Tuning the density of Si6Ge3Sn2C (Cm) through the biaxial strain in the (001) plane

The question is at which biaxial strain in the (001) plane the density of Si6Ge3Sn2C (Cm) reaches 4.20 g/cm³, within 0.01 g/cm³. It is answered by PBE calculations in VASP. Only the settings -2.25, -1.5, -0.75 and 0 % can be used for the runs.

At 0 %, a value of 4.09 g/cm³ is found in the first run. It is known that stretching a crystal usually lowers its density. With the current value too low, the search was therefore moved to -0.75 %, which gave 4.13 g/cm³. The last two runs are joined by a straight line, which meets the target at about -2.06 %. The nearest setting, -2.25 %, gives 4.20 g/cm³. With this, the target of 4.20 g/cm³ is met within the tolerance, and the search is ended.

All runs described above are listed in the table below, in the order in which they were carried out.

| strain (%) | density (g/cm³) |
|---|---|
| 0 | 4.09 |
| -0.75 | 4.13 |
| -2.25 | 4.20 |